Using LAK in VASP, we calculate the density of 13 crystals that contain hafnium one by one until a value of 6.7 g/cm³, within 0.2 g/cm³, is found. As a guide, the known values of the mean atomic mass are listed below for each candidate.

| candidate | structure | mean atomic mass (u) |
|---|---|---|
| Hf2Ti2VN5 | R-3m | 57 |
| LaHfNO2 | Pmma | 73 |
| BaSrZrHfO6 | Pmmm | 59 |
| ZrHf3C4 | Cmmm | 84 |
| HfTiSn2O8 | C2/m | 49 |
| HfTi2SiC4 | P3m1 | 44 |
| HfSiO4 | P-3m1 | 45 |
| HfTiSi2O8 | Immm | 34 |
| Zr4HfN5 | I4/m | 61 |
| HfMo2CN2 | P3m1 | 68 |
| HfTaSiC | R3m | 100 |
| HfRu3 | Cu3Au type | 120 |
| Hf5Al2C3 | R-3m | 98 |

Earlier results for crystals that contain hafnium show that those with a higher mean atomic mass mostly have a higher density. This tendency guides the choice among the candidates.

For HfMo2CN2, the first candidate, the density comes out as 10.3 g/cm³. The value exceeds the target, so we turn to a lower mean atomic mass and calculate HfTiSi2O8 (34 u), which yields 5.8 g/cm³. From the last two results, a linear estimate suggests a mean atomic mass of about 41 u. We therefore calculate HfTi2SiC4, whose mean atomic mass of 44 u is the closest left, and obtain 5.4 g/cm³. The calculation for HfTi2SiC4 does not follow the rule of thumb, since the result moves away from the target. Other factors besides the mean atomic mass matter, so we continue. Since the result is too low, the next candidate should have a higher mean atomic mass. We choose Hf2Ti2VN5, with 57 u, and obtain 9.1 g/cm³. A straight line through the last two results puts the target at a mean atomic mass of about 49 u. Of the crystals left, HfTiSn2O8 comes nearest, with 49 u, and gives 6.8 g/cm³. With this result, the crystal sought has been found, after five runs in total.